The task is to find, among 10 crystals of the NiAs type, a crystal whose Fermi velocity is 7.4 ×10⁵ m/s to within 0.2 ×10⁵ m/s. Each candidate is calculated separately using Quantum ESPRESSO with WC. All structures were relaxed beforehand with PBE, and I kept them fixed for the calculations reported here.

The mean atomic mass of each candidate is already known and is listed below.

```
candidate  mean atomic mass (u)
CrP                        41.5
RhBi                      155.9
PdBi                      157.7
CrSb                       86.9
PtBi                      202.0
CrAs                       63.5
NiS                        45.4
NiBi                      133.8
PtSb                      158.4
PdTe                      117.0
```

Earlier results for crystals of the NiAs type indicate that the Fermi velocity tends to be higher when the mean atomic mass is higher, so I chose candidates with this in mind. First I calculated NiS, and the Fermi velocity is 3.4 ×10⁵ m/s. The value is below the target. I therefore chose PtSb, with its higher mean atomic mass of 158.4 u, and got 7.5 ×10⁵ m/s. This crystal meets the target of 7.4 ×10⁵ m/s, and I stopped the search here.